Among 9 crystals of space group Cm, a formation energy of -1.38 eV/atom, within 0.03 eV/atom, is sought. Each candidate is calculated in turn with PBE+D3(BJ) in VASP.

For each candidate, the volume per atom from earlier calculations is:

| candidate | volume per atom (Å³) |
|---|---|
| GaIn5Se6 | 28.49 |
| W4Se7S | 19.57 |
| AlCuBr2Cl2 | 23.28 |
| Nb2PdS3O3 | 15.71 |
| NbFeSe4 | 19.58 |
| Bi4TeSe3S2 | 28.32 |
| AlInTe3 | 29.01 |
| BiSb3Te5S | 30.47 |
| Ta4Se7S | 21.19 |

For crystals of space group Cm, earlier results link a larger volume per atom to a higher formation energy in most cases. The choice follows this rule.

The search starts with NbFeSe4, which gives -0.57 eV/atom. The value lies above the target, so Nb2PdS3O3 is chosen for its smaller volume per atom, 15.71 Å³. It yields -1.39 eV/atom. That is close enough to the target, and this crystal is the one looked for.